For Sc4InN5 (I4/m), the density depends on biaxial strain in the (001) plane. Which value gives 5.23 g/cm³, within 0.01 g/cm³? r2SCAN calculations in VASP 6.6.1 decide. The choice of settings is fixed. Calculations can be done at -1, 0, +1 and +2 %, and at no other values.

The search begins at 0 %, with a result of 5.17 g/cm³. Here the result is too low. It is known that stretching a crystal usually lowers its density. Following this, we try -1 %. It yields 5.24 g/cm³. This is within the tolerance. The search ends. Exactly 5.23 g/cm³ lies at about -0.86 %, interpolated between runs.